**A search over biaxial strain in the (0001) plane for a given density in ScZn4InO7 (P6_3/mmc)**

We want to find the biaxial strain in the (0001) plane at which ScZn4InO7 (P6_3/mmc) has a density of 5.166 g/cm³, within 0.009 g/cm³. The runs are done with PBE, using VASP. It is worth stating the constraint explicitly: the only settings available for runs are 0, +1, +2 and +3 %.

At 0 %, the starting point, the result is 5.298 g/cm³. The value so far is too high. Since stretching a crystal usually lowers its density, the next setting should lie on the side this indicates, and so we take +2 %, which gives 5.164 g/cm³.

That lies within the tolerance of the target, so the search ends here. Interpolated between the runs, the exact value of 5.166 g/cm³ would lie near +1.97 %.